The question taken up next concerns Ni2SiGe (Pmm2): which strain along [001] under uniaxial stress gives it a Fermi velocity of 5.860 ×10⁵ m/s, to within 0.005 ×10⁵ m/s? It is settled by calculations with PBEsol in VASP. Calculations are available at 0, +0.8, +1.6 and +2.4 % and at no other settings.

The first run, at +0.8 %, gives 5.933 ×10⁵ m/s. The value exceeds the target, but one run alone does not reveal which way the setting should change. A second run at +2.4 % gives 5.963 ×10⁵ m/s. Because that step led away from the target, the next run goes to the other side, at 0 %. It gives 5.861 ×10⁵ m/s. Here the result agrees with the target of 5.860 ×10⁵ m/s to within the tolerance, and the search closes after three runs.